## Screening crystals of three elements for effective hole mass

Which of 11 crystals of three elements has an effective hole mass of 0.77 mₑ, within 0.05 mₑ? Candidates are calculated one after another with PBE+D3(BJ) in the unnamed plane-wave code. The table lists the band gap for each candidate, known from earlier calculations.

| candidate | band gap (eV) |
|---|---|
| Cd2BrCl3 (P3m1) | 2.88 |
| ZrPtS4 (C2/m) | 0.75 |
| W3MoS8 (Imm2) | 0.84 |
| Hf2SeS3 (P3m1) | 0.47 |
| WMoS4 (P-6m2) | 0.81 |
| Zn3Pb5O8 (P4mm) | 0.46 |
| NbAsS4 (I-4) | 0.38 |
| Au2BrF (I4_1md) | 0.78 |
| Be2I3Br (Cm) | 4.08 |
| WSeS (Cm) | 0.89 |
| TiAsCl (P3m1) | 0.52 |

In earlier results for crystals of three elements, crystals whose band gap is larger mostly had a larger effective hole mass. The search follows this rule within the family. Be2I3Br comes first. Its effective hole mass is 2.12 mₑ. With the result too high, WSeS is chosen for its smaller band gap of 0.89 eV. It returns 0.75 mₑ. This is the crystal the search was looking for, found after two runs.